Adjusting the biaxial strain in the (0001) plane to set the in-plane stress of ZnAu4 (R-3m)

To find the biaxial strain in the (0001) plane for which the in-plane stress of ZnAu4 (R-3m) equals 1.49 GPa within 0.10 GPa, we run a series of PBE calculations in VASP. Runs can be carried out at -2.4, -1.2, +1.2 and +2.4 % but not in between or beyond these settings.

The search begins at -1.2 %, with a result of -2.37 GPa. It is well established that more stretching needs more tensile stress. With the current value too low, the sensible next choice is +2.4 %, and it yields 1.88 GPa. The runs at -1.2 % and +2.4 % fall on either side of the target. A run at +1.2 %, between the two, gives 1.54 GPa. With the result inside the tolerance around the target of 1.49 GPa, the search is complete.